### Determination of the share of Y replaced by Ga at which Y2O3 (R-3c) attains a target formation energy

It was to be determined at which share of Y replaced by Ga the formation energy of Y2O3 (R-3c) comes to -2.739 eV/atom within 0.080 eV/atom. Calculations were performed with SevenNet 0.13.0 at the SevenNet-0 level. No runs can be carried out except at 0, 25, 50, 75 and 100 %.

A first calculation was made at 75 %, yielding -2.240 eV/atom. With the value above the target and only one run available, a second point was required. At 25 %, -3.078 eV/atom was obtained.

The last two results, joined by a straight line, place the target at about 45 %. At 50 %, the nearest setting available, -2.695 eV/atom was obtained. This lies within the tolerance, and the search is ended.